The question was which of 10 antimony-doped crystals had a change in volume per atom of -0.456 %, within 0.100 %. The change in volume per atom was calculated for one candidate at a time with PBEsol in the unnamed code. Before the search, the distance to the site's neighbours of every candidate was available from earlier work, and these values were tabulated as follows.

| candidate | crystal structure | defect | mean distance to neighbours (Å) |
|---|---|---|---|
| ZrN | rock salt | Sb-doped, cell of 32 atoms | 2.305 |
| Cu2HgSnTe4 | I-42m | Sb-doped, cell of 32 atoms | 2.860 |
| Pb2TeSe | C2/m | Sb-doped, cell of 36 atoms | 3.012 |
| SiGe2Sn | P3m1 | Sb-doped, cell of 32 atoms | 2.666 |
| ZnSiP2 | I-42d | Sb-doped, cell of 32 atoms | 2.546 |
| Cu | fcc | Sb-doped, cell of 27 atoms | 2.614 |
| Ca3GeO | Pm-3m | Sb-doped, cell of 40 atoms | 3.366 |
| ThBi | Imma | Sb-doped, cell of 32 atoms | 3.441 |
| Ni3Si | Cu3Au type | Sb-doped, cell of 32 atoms | 2.540 |
| Fe | bcc | Sb-doped, cell of 32 atoms | 2.525 |

Earlier results for antimony-doped crystals showed that those with a larger distance to the site's neighbours mostly had a smaller change in volume per atom, and this guided the choice of candidates. The calculation for Sb-doped SiGe2Sn, the first candidate, gave 2.285 %. The result was too high. A candidate with a larger distance to the site's neighbours was therefore chosen, Sb-doped Ca3GeO at 3.366 Å, and it gave 0.721 %. As the result lay above the target, Sb-doped ThBi was taken next for its larger distance to the site's neighbours of 3.441 Å, and it gave -0.373 %. This crystal met the target within the tolerance, which concluded the search after three runs.